Target for LiCl (rock salt): a lattice parameter a of 5.076 Å, within 0.040 Å. I change the share of Cl replaced by I and calculate each setting with PBEsol in VASP 6.6.1. My runs have to be done at one of 0, 25, 50, 75 and 100 %.

I started at 25 % and got 5.339 Å.

The value is above the target. To find out which way to move, I ran 0 %, which gives 5.061 Å.

Close enough to 5.076 Å. Search done.

Exactly 5.076 Å would come at about 1.3 %, interpolating between runs.